### Reaching a target volume per atom in SnSiO4 (Cmmm) by varying the biaxial strain in the (001) plane

Which biaxial strain in the (001) plane gives SnSiO4 (Cmmm) a volume per atom of 10.35 Å³, within 0.03 Å³? We find out by calculation with rigid-ion Morse in LAMMPS. Only the settings -2, -1, 0, +1 and +2 % are open to us.

The starting point is 0 %. There the value is 10.08 Å³. So far the value is too low. We know that stretching a crystal usually gives it more volume. The search therefore moves to +2 %. The result is 10.34 Å³. This falls within the tolerance. No further runs are needed.